Runs with SevenNet-0 in SevenNet are used to pin down the pressure at which the density of ZrHfPb2O6 (R3m) equals 8.83 g/cm³, to within 0.02 g/cm³. For reference, the available settings are 0, 1.5, 3 and 6 GPa, and no others.

The first run, at 0 GPa, gives 8.66 g/cm³.

Current result too low. Physically, pressure raises the density. That points towards 3 GPa, which returns 8.87 g/cm³.

The target lies between the results at 0 GPa and 3 GPa, so the next run is at 1.5 GPa, between the two. It gives 8.77 g/cm³.

Search ends without a match. The target of 8.83 g/cm³ falls between the results for 1.5 GPa and 3 GPa, adjacent settings, and both miss by more than the tolerance. Best available: 3 GPa, giving 8.87 g/cm³. Linear interpolation puts the target at roughly 2.4 GPa.